The question is at which biaxial strain in the (10-10) plane the mean nearest-neighbour distance of WN (wurtzite) reaches 2.066 Å, within 0.004 Å. We answer it with PET-OMat-S calculations in UPET. The available runs are at -2.4, -1.2, 0, +1.2 and +2.4 % only.

The first run, at 0 %, gives 2.018 Å.

The value so far is too low. Since stretching a crystal usually moves its atoms apart, the next setting to try is +2.4 %, and it gives 2.066 Å.

The result matches 2.066 Å within the tolerance, which ends the search after two runs.